### Matching a target formation energy within crystals that contain germanium

The aim is to find, among 12 crystals that contain germanium, a crystal with a formation energy of -1.77 eV/atom, to within 0.07 eV/atom. Each candidate is calculated in turn with optB88-vdW in SIESTA 5.4.2. The table below lists the volume per atom of every candidate, taken from earlier calculations.

```
candidate            volume per atom (Å³)
GeSeS (P2/m)                       22.026
Ge2SbAsTe5 (P3m1)                  30.579
Sr5CaGeSnO2 (Amm2)                 25.563
Na6ZnGe2 (C2/m)                    24.958
GeSnSe2 (Cmc2_1)                   27.277
ZrNbGe2O6 (Pmm2)                   13.948
ZnGeO3 (R-3)                       10.323
Pt4Si3Ge (P2_1)                    16.215
Mg8Si2GeSn (I4/mmm)                22.925
GeTe (NiAs type)                   29.033
Ti3Ir3SiGe2 (P3)                   15.500
Ga3Ge2 (R-3m)                      20.542
```

I rely on a trend from earlier results for crystals that contain germanium: those whose volume per atom is larger mostly have a formation energy that is higher.

My first run is for Mg8Si2GeSn. The formation energy is -0.23 eV/atom.

Above the target, so the next candidate should have a smaller volume per atom. ZnGeO3, at 10.323 Å³, gives -1.72 eV/atom.

That puts it within the tolerance of the target, so this is the crystal sought, found after two runs.